**Searching crystals that contain phosphorus for a target volume per atom**

Among 11 crystals that contain phosphorus, we look for one with a volume per atom of 20.9 Å³, to within 0.6 Å³. Candidates are calculated one after another with PBE in Quantum ESPRESSO. The mean atomic mass of each candidate is already known and is listed below.

```
candidate  structure  mean atomic mass (u)
AlGa3P4        P-4m2                    45
In6SbAsP4         C2                    84
SnP             I4mm                    75
CaCuP       P6_3/mmc                    45
TaNbP2        P4/mmm                    84
MgCuPI          Pmm2                    61
Cs2ZrAsP        Immm                    93
AlPO4         P6_3mc                    20
In3As2P         P3m1                    88
LaFe4P12        Im-3                    43
BaSr2P2O8       R-3m                    39
```

Guide for the search: in earlier results for crystals that contain phosphorus, a higher mean atomic mass mostly came with a larger volume per atom. The calculation for MgCuPI, the first candidate, gives 26.3 Å³. This is too high, so the next candidate has a lower mean atomic mass: AlGa3P4, at 45 u. It gives 20.9 Å³. This is the crystal sought. It was found after two runs.